The task is to find the biaxial strain in the (001) plane that brings the density of Ni3PtSi4 (Pmc2_1) to 7.60 g/cm³, within 0.02 g/cm³. Calculations with PBE in VASP 6.6.1 answer it. We restrict the search to -3, -1.5, 0, +1.5 and +3 %, since the setup allows runs at these settings only.

At 0 %, the first calculation yields 7.70 g/cm³.

The last run leaves the value too high. It is known that stretching a crystal usually lowers its density. Accordingly, the next run takes +3 %, giving 7.49 g/cm³.

A linear estimate from the last two runs puts the target near +1.4 %. We run the nearest available setting, +1.5 %, and get 7.59 g/cm³.

This falls within the tolerance, which completes the search in three runs.